### Exercise: searching films with (010) faces for a wanted maximum atomic spin moment

The task is to find, among 13 films with (010) faces, a crystal whose maximum atomic spin moment is 2.712 μB. A deviation of 0.100 μB is allowed. The calculations use PBE in Quantum ESPRESSO, one crystal after another. We already know the mean nearest-neighbour distance of every candidate from earlier calculations. The values are as follows.

```
candidate       crystal structure                     film  mean nearest-neighbour distance (Å)
Na2MnCl4(010)                Pbam                   12.0 Å                                2.586
FeCo(010)                  P2_1/m                   16.0 Å                                2.413
CoNiCu(010)                  Imm2                    5.4 Å                                2.474
VBiN2F2(010)                 Cmmm                   11.3 Å                                2.000
TiTaO4(010)                  Cmmm                    3.4 Å                                1.969
Mn2Fe3Co5(010)                  –  10 Å, Mn at the surface                                2.420
Ti2Fe3Co5(010)                  –  10 Å, Ti at the surface                                2.428
FeCoB(010)                   Ima2                   10.1 Å                                2.045
TiRuO4(010)                  Cmmm                    6.7 Å                                1.892
CoNiPt(010)                  Imm2                    7.3 Å                                2.506
Ti2CrN3(010)                 Immm                    8.4 Å                                2.043
MgCu2O3(010)                 Pmmn                    9.5 Å                                1.963
ScMnAu4(010)                 C2/m                    7.2 Å                                2.737
```

For films with (010) faces, earlier results link the two properties: a larger mean nearest-neighbour distance mostly comes with a larger maximum atomic spin moment. This tells us which candidate to try.

We start with Ti2CrN3(010). The result is 2.439 μB. We are too low. A crystal with a larger mean nearest-neighbour distance should help. FeCoB(010) has 2.045 Å and gives 2.563 μB. This is too low. So we pick a crystal with a larger mean nearest-neighbour distance: FeCo(010), with 2.413 Å. It gives 2.802 μB. This crystal is the one we were looking for.